### Crystals that contain tin: screening for a target minimum direct gap

The task is to find which of 11 crystals that contain tin has a minimum direct gap of 1.389 eV, within 0.040 eV. The minimum direct gap is calculated for one candidate at a time with rVV10 in VASP 6.6.1.

For each candidate, the mean nearest-neighbour distance is available from earlier work and is summarised here.

```
candidate  structure  mean nearest-neighbour distance (Å)
SnO2        I4_1/amd                               2.0920
Sn3Se2S4       P-3m1                               2.6688
GeSnTeSe         R3m                               2.8973
GeSnS2        Pmc2_1                               2.5265
CdSnO2        P4/nmm                               2.2620
SnSeS             Cm                               2.6790
SnPBr           P3m1                               2.7500
Sn4TeS7         P3m1                               2.7049
SnPbO3          P4mm                               2.1732
ZrSnPb2O6       P4mm                               2.1673
SnSeS          P-3m1                               2.7070
```

For crystals that contain tin, previous results indicate that the minimum direct gap is mostly smaller when the mean nearest-neighbour distance is larger. This is used to order the candidates.

Starting with GeSnTeSe, the result was 0.494 eV. The value lies below the target. The next calculation was for GeSnS2, which has a smaller mean nearest-neighbour distance (2.5265 Å), and the result was 1.332 eV. Too low. Following the rule of thumb, CdSnO2 was chosen next for its smaller mean nearest-neighbour distance of 2.2620 Å, and it gave 1.371 eV. The result matches the target of 1.389 eV, so this is the crystal that was looked for. The search took three runs.